Calculations with PBE in VASP 6.6.1 serve to determine the thickness of a film with (0001) faces at which NbMo2 (CdI2 type) reaches a mean nearest-neighbour distance of 2.617 Å, within 0.006 Å. Calculations can be carried out only at the following settings: 5.6, 8.4, 11.2 and 14 Å.

The search starts at 14 Å, which gives 2.672 Å.

With the first run at the end of the available range and its result too high, all remaining candidates lie on one side. 8.4 Å is tried next and gives 2.615 Å. That result lies within the tolerance, so the search stops here after two runs.